The density of CoCuAg2 (R3m) as a function of strain along [0001] under uniaxial stress

We want to find the strain along [0001] under uniaxial stress at which the density of CoCuAg2 (R3m) comes to 9.737 g/cm³, to within 0.005 g/cm³, and use EAM calculations in LAMMPS for this purpose. It is worth keeping in mind that the runs are limited to a fixed set of settings, namely -3, -2, -1 and 0 %.

The search begins at 0 %, where the value is 9.635 g/cm³. Our current result is too low. We know from physics that stretching a crystal usually lowers its density. This points to -2 % as the next setting, and the calculation gives 9.706 g/cm³. A straight line through the last two runs reaches the target at about -2.9 %. The nearest setting available is -3 %, which gives 9.738 g/cm³. The result therefore meets the target of 9.737 g/cm³ within the tolerance, and we end the search.